At which biaxial strain in the (100) plane does the density of NaCdSb (Pnma) reach 5.319 g/cm³, within 0.020 g/cm³? PBEsol calculations in the unnamed plane-wave code are used to find out. Runs are available only at -2.4, -1.2, 0, +1.2 and +2.4 %.

We begin at 0 % and obtain 5.407 g/cm³. The current value is too high, and stretching a crystal usually lowers its density. This points to +2.4 % as the next setting. It gives 5.254 g/cm³. A straight line through the last two runs reaches the target at about +1.4 %. The nearest available setting, +1.2 %, gives 5.325 g/cm³. This is within the tolerance, and the search ends.